# Adjusting the share of N replaced by C to set the lattice parameter a of NbN (WC type)

For NbN (WC type), the aim was to find the share of N replaced by C at which the lattice parameter a came to 3.031 Å, to within 0.005 Å. This was done by calculations with r2SCAN+SOC, using the unnamed code. No settings other than 0, 25, 50, 75 and 100 % could be used for the runs.

The value obtained in the first run, at 100 %, was 3.059 Å. The first run used the extreme setting at one end of the available range, and its value was already too high. Only settings on one side of it could therefore bring the value down, and the next run used 75 %, which gave 3.031 Å. It fell within the tolerance, so the search stopped at this point.